Target: a surface energy of 2.13 J/m², within 0.04 J/m². The candidates are 10 films that contain thorium. We run PET-MAD-S 1.6 calculations in UPET, one crystal after another. For each candidate, the mean nearest-neighbour distance is known from earlier calculations. The table lists these values.

| candidate | crystal structure | film | mean nearest-neighbour distance (Å) |
|---|---|---|---|
| ThRu2B2(001) | Fddd | 5.0 Å | 2.14 |
| ThSO(100) | P4/nmm | 5.9 Å | 2.47 |
| Th2Ga(101) | I4/mcm | 9.1 Å | 3.03 |
| Th2Ag(101) | I4/mcm | 4.5 Å | 3.10 |
| ThRh2Si2(100) | I4/mmm | 6.1 Å | 2.51 |
| Th2Cu(101) | I4/mcm | 4.4 Å | 2.89 |
| ThCd3(0001) | P6_3/mmc | 4.9 Å | 3.04 |
| ThReB4(010) | Cmmm | 14.3 Å | 2.02 |
| ThCu2(10-11) | P6/mmm | 10.1 Å | 2.61 |
| ThS2(001) | Pnma | 4.3 Å | 2.80 |

Earlier results for films that contain thorium show a trend. Those with a larger mean nearest-neighbour distance mostly have a lower surface energy. We use this to guide the choice.

1. The search begins with ThRh2Si2(100), which gives 1.99 J/m².
2. Below target. The next choice is ThSO(100), with a smaller mean nearest-neighbour distance of 2.47 Å. Its result is 1.25 J/m².
3. With ThSO(100), the value moved away from the target. This shows that the mean nearest-neighbour distance is only a rough guide. Since the value is too low, we look for a smaller mean nearest-neighbour distance. ThReB4(010) has 2.02 Å. It gives 2.45 J/m².
4. A straight line through the last two points hits the target near a mean nearest-neighbour distance of 2.14 Å. The best remaining match is ThRu2B2(001), at 2.14 Å. Its result is 2.14 J/m².

This is the crystal the search was after. It took four runs to find it.